**Finding a target ionisation energy among films with (110) faces**

HSEsol calculations in VASP 6.6.1 are used to find, among 11 films with (110) faces, one with an ionisation energy of 5.3 eV. A result within 0.1 eV counts as a match. Candidates are calculated one by one. PBE was used for the preceding structure relaxation. Earlier calculations provide these values of the band gap:

| candidate | crystal structure | film | band gap (eV) |
|---|---|---|---|
| SnS(110) | Pnma | 5.7 Å | 1.4 |
| LiGaTe2(110) | I-42d | 9.1 Å | 2.6 |
| TiPtSi(110) | half-Heusler | 10.4 Å | 0.5 |
| CsI(110) | – | 11 Å, Cs at the surface | 4.4 |
| MgO(110) | rock salt | 9.0 Å | 3.4 |
| BaCl2(110) | fluorite | 10.3 Å | 6.0 |
| NaLaO2(110) | I4_1/amd | 5.1 Å | 2.3 |
| ZnTe(110) | zinc blende | 6.6 Å | 2.4 |
| AlCuS2(110) | I-42d | 7.6 Å | 2.9 |
| InCuSe2(110) | I-42d | 6.2 Å | 1.6 |
| AlP(110) | zinc blende | 7.8 Å | 2.1 |

Within films with (110) faces, the ionisation energy is mostly higher where the band gap is larger. Earlier results show this trend. It guides which candidate comes next.

The search starts with LiGaTe2(110). The result is 6.2 eV. This is too high. A crystal with a smaller band gap is next: SnS(110), with 1.4 eV. It gives 5.8 eV. Above the target. The search turns to TiPtSi(110), whose band gap is 0.5 eV, a smaller value. Its result is 4.5 eV. Search closed without a match after three runs. The results so far and the search rule put the wanted band gap between 0.5 eV and 1.4 eV. No untried candidate has a band gap in that interval. The closest result was that of SnS(110), at 5.8 eV.